### Selection of a crystal by formation energy among crystals that contain titanium

To identify a crystal with a formation energy of -2.901 eV/atom (tolerance 0.100 eV/atom) among 12 crystals that contain titanium, candidates were calculated sequentially with r2SCAN in GPAW 26.7.0.

Values of volume per atom for each candidate, from earlier calculations, are listed below.

| candidate | volume per atom (Å³) |
|---|---|
| TiWO5 (I4mm) | 17.3 |
| Ti3MoSi3Ge (Pmm2) | 14.8 |
| CaTi2PbO6 (I-42m) | 11.8 |
| TiTaSi4 (F222) | 14.3 |
| TiVGe2 (R-3m) | 16.4 |
| TiNb2CN2 (P3m1) | 10.5 |
| Zr2Hf3Ti2Si5 (C2) | 17.7 |
| TiPtSi (half-Heusler) | 16.9 |
| TiTaAl5W (P4/mmm) | 15.8 |
| HfTi2NbO8 (Pmmm) | 11.3 |
| Ti2SiGe (Pmmm) | 15.3 |
| Ba2TiSnO6 (P4/mmm) | 13.5 |

The selection uses a trend from earlier results for crystals that contain titanium: where the volume per atom is larger, the formation energy is mostly higher. First run: Zr2Hf3Ti2Si5, with a formation energy of -0.413 eV/atom. The result exceeds the target. The next candidate has a smaller volume per atom: Ba2TiSnO6 (13.5 Å³), which gives -2.908 eV/atom. With this result the target of -2.901 eV/atom is met. This is the crystal sought.